Here the task is to tune the isotropic strain until the band gap of CuI (zinc blende) is 1.47 eV, within 0.01 eV. The runs are done with r2SCAN in the unnamed plane-wave code. The available runs cover 0, +0.5, +1, +1.5, +2, +2.5 and +3 %, and no other settings.

At 0 %, the first calculation gives 1.66 eV. Our first run sat at the end of the range of settings, and its value came out too high. Only settings on one side remain, so we try +1 % next, which gives 1.58 eV. Drawing a straight line through the last two results, we expect the target at about +2.38 %. We run at the closest available setting, +2.5 %, and get 1.46 eV. This lies within the tolerance of the target, so no further runs are needed.